The aim is to establish the pressure for which the lattice parameter a of AlAs (zinc blende) lies within 0.0030 Å of 5.6914 Å. To this end, runs at several settings were made with PET-OMat-S in UPET. The available settings are restricted to 0, 0.5, 1, 1.5 and 2 GPa, and no intermediate values can be computed.

The first run, at 0 GPa, gives 5.7331 Å. The value obtained so far is too high. Since pressure usually shortens the lattice parameters, the next run is made at 1 GPa, which gives 5.7057 Å. According to a straight line through the last two points, the target lies at about 1.52 GPa. Of the available settings, 1.5 GPa is nearest. It yields 5.6927 Å. It agrees with the target of 5.6914 Å within the tolerance, which concludes the search.